Which biaxial strain in the (111) plane brings the volume per atom of NbC (rock salt) to its target value

The question for this part of the work was at what biaxial strain in the (111) plane the volume per atom of NbC (rock salt) comes to 10.987 Å³, within 0.020 Å³. We answered it with PBEsol calculations in VASP. Our runs are restricted to -0.8, 0, +0.8 and +1.6 %, which means any answer must come from among these points.

At +0.8 %, the first calculation returned 11.111 Å³. The value obtained so far was too high, and since stretching a crystal usually gives it more volume, the search moved to −0.8 %, which gave 10.888 Å³. From a linear estimate based on the last two runs we expected the target at about −0.09 %, so we ran at 0 %, the closest setting available, and obtained 11.000 Å³. Since this is within the tolerance, the search was complete.

The table below lists all runs described so far, in the order in which they were made.

```
strain (%),volume per atom (Å³)
0.8,11.111
-0.8,10.888
0,11.000
```